The question is which biaxial strain in its plane brings the electron affinity of Pb2SeS (single layer) to 3.474 eV, within 0.008 eV. Calculations with LDA in GPAW answer it. The available settings are limited to 0, +0.5, +1 and +2 %.

First run, at 0 %: 3.313 eV.

The first run used the setting at one end of the range, and its value came out too low. That leaves only the settings on one side, so +0.5 % is tried next. It gives 3.357 eV.

The last two runs, joined by a straight line, put the target near +1.83 %. The run at +2 %, the closest setting available, gives 3.472 eV.

This meets the target of 3.474 eV within tolerance, so no further runs are needed.